For Li2TaNbO6 (R-3), the biaxial strain in the (0001) plane is sought that gives a mean nearest-neighbour distance of 1.9880 Å to within 0.0020 Å. Each setting is evaluated with PBEsol in Quantum ESPRESSO. Calculations are available only at -2.4, -1.2, 0, +1.2 and +2.4 %, so the question can be answered only for these settings.

The first run, at 0 %, gives 1.9816 Å.

Given that stretching a crystal usually moves its atoms apart, and that the present value is too low, the setting +1.2 % follows. Its result is 1.9916 Å. The target 1.9880 Å falls between the results for 0 % and +1.2 %, which are adjacent settings. Both miss the tolerance. Closest: +1.2 %, at 1.9916 Å. A straight line between the two results crosses the target near +0.8 %.